A crystal with a chosen minimum optical phonon frequency, picked from crystals of space group R3m

Search over 12 crystals of space group R3m for a minimum optical phonon frequency of 59 cm⁻¹, within 2 cm⁻¹. Method: LDA. Program: SIESTA. One candidate per run.

The table below gives the volume per atom of every candidate. These values come from earlier calculations.

<table>
<tr><th>candidate</th><th>volume per atom (Å³)</th></tr>
<tr><td>Na2Li2TeSe</td><td>23.8</td></tr>
<tr><td>Zn2HgS3</td><td>20.9</td></tr>
<tr><td>Cd2SeS</td><td>25.7</td></tr>
<tr><td>Mg2AsI</td><td>30.4</td></tr>
<tr><td>Mg2AsBr</td><td>27.7</td></tr>
<tr><td>InBSbN</td><td>16.9</td></tr>
<tr><td>In5Sb2As2P</td><td>29.7</td></tr>
<tr><td>SiPbAs2</td><td>28.0</td></tr>
<tr><td>Ga2TeSe</td><td>26.2</td></tr>
<tr><td>MgSiSeC</td><td>18.2</td></tr>
<tr><td>Mg2PBr</td><td>26.4</td></tr>
<tr><td>Mg2SbBr</td><td>31.3</td></tr>
</table>

For crystals of space group R3m, earlier results indicate that the minimum optical phonon frequency is mostly lower where the volume per atom is larger. The search uses this to decide which candidate to try.

First candidate: In5Sb2As2P, with 27 cm⁻¹. Too low, so the search moves to a smaller volume per atom. Na2Li2TeSe has 23.8 Å³ and gives 59 cm⁻¹. This crystal meets the target. Done.